**Finding the right minimum direct gap among crystals of space group Amm2**

The goal was to find, among 9 crystals of space group Amm2, a crystal with a minimum direct gap of 2.9 eV, give or take 0.1 eV. Candidates were calculated one by one with PBEsol in CP2K. Previous calculations supplied the starting point, namely the formation energy of each candidate, listed here.

\begin{tabular}{lr}
\hline
candidate & formation energy (eV/atom) \\
\hline
Zr3HfO8 & -3.561 \\
Hf3SnO8 & -3.115 \\
KZr2AlO6 & -2.839 \\
Zr3HfS8 & -1.468 \\
Sr2HfTiO6 & -3.387 \\
Zr3HfSe8 & -1.083 \\
Ba2SrTi3O9 & -3.238 \\
Sc2AlIn3N6 & -0.721 \\
Al2GaInSbAs3 & -0.260 \\
\hline
\end{tabular}

For crystals of space group Amm2, earlier results suggested that a higher formation energy usually meant a smaller minimum direct gap, so the search followed that lead.

The search began with Ba2SrTi3O9, which gave 2.4 eV. That was too low, so the next candidate had a lower formation energy: Zr3HfO8, with -3.561 eV/atom. It gave 4.2 eV. Fitting a straight line to the two latest results gave a formation energy of about -3.328 eV/atom. The nearest remaining candidate, Sr2HfTiO6 with -3.387 eV/atom, yielded 3.0 eV. That was close enough to 2.9 eV, so this crystal was the one the search had been looking for. It took three runs.